### Picking one of the crystals of space group I4/mmm by its transverse speed of sound

Goal: find, among 12 crystals of space group I4/mmm, one with a transverse speed of sound of 1.563 km/s (±0.100 km/s). Each candidate is calculated in turn with PET-OMAD-S in UPET. Here are the candidates with their mean nearest-neighbour distance, taken from earlier calculations:

| candidate | mean nearest-neighbour distance (Å) |
|---|---|
| Ba2HfO4 | 2.237 |
| Sc2PC2 | 1.924 |
| Y2Sc2InN5 | 2.253 |
| K3BrCl2 | 3.128 |
| SrAg2Ge2 | 2.709 |
| K5Ca2Bi3 | 3.491 |
| YRu2Si2 | 2.514 |
| ZrPd2Si2 | 2.465 |
| CaRh2Ge2 | 2.578 |
| HfH2 | 2.030 |
| Pb5SeS4 | 2.944 |
| LaIr2Si2 | 2.560 |

Going by past results for crystals of space group I4/mmm, those with a larger mean nearest-neighbour distance mostly show a lower transverse speed of sound, and the candidate is chosen accordingly.

First up: K3BrCl2, giving 1.951 km/s.

Above the target. A larger mean nearest-neighbour distance is tried with K5Ca2Bi3 (3.491 Å), which gives 1.613 km/s.

It matches 1.563 km/s, which ends the search after two runs.